Which of 10 sheets that contain selenium has an ionisation energy of 5.61 eV, to within 0.04 eV? To answer this, candidates are calculated one after another with r2SCAN, using GPAW 26.7.0. Before the present calculations, rev-vdW-DF2 had been used to relax the crystal structures.

The band gap of each candidate is known from earlier calculations and is listed below.

| candidate | form | band gap (eV) |
|---|---|---|
| Ge4Se3S | single layer | 1.44 |
| Ge2SeS | 2 layers | 1.38 |
| PtSe2 | 2 layers | 0.49 |
| Ge2TeSe | single layer | 0.65 |
| GeSe | 4 layers | 1.03 |
| GaSe | 3 layers | 1.71 |
| WMoTe2Se2 | single layer | 1.38 |
| Pb2TeSe | single layer | 1.14 |
| WTeSe | 4 layers | 0.39 |
| WSe2 | parallel, Se over Se | 1.64 |

The choice among the candidates draws on earlier results for sheets that contain selenium, in which those with a larger band gap mostly also have a higher ionisation energy. The search started from Ge2SeS, for which the calculated ionisation energy is 4.82 eV. Since the value falls short of the target, the next candidate was chosen with a larger band gap. This is GaSe, at 1.71 eV, and the result was 5.62 eV. This identifies the crystal sought, and no further candidates need to be examined.